Dependence of the density of Ti3V2Si3 (P6_3/mcm) on the share of V replaced by W

I looked for the share of V replaced by W at which the density of Ti3V2Si3 (P6_3/mcm) reaches 7.28 g/cm³, within 0.20 g/cm³, by calculating it with PBE in GPAW 26.7.0. Only 0, 25, 50, 75 and 100 % can be used as settings.

At 25 %, the first calculation yields 5.61 g/cm³. This is below the target, and a single run does not show which way to go, so I made a second run at 75 %. It gives 7.27 g/cm³. This falls within the tolerance, which ends the search after two runs.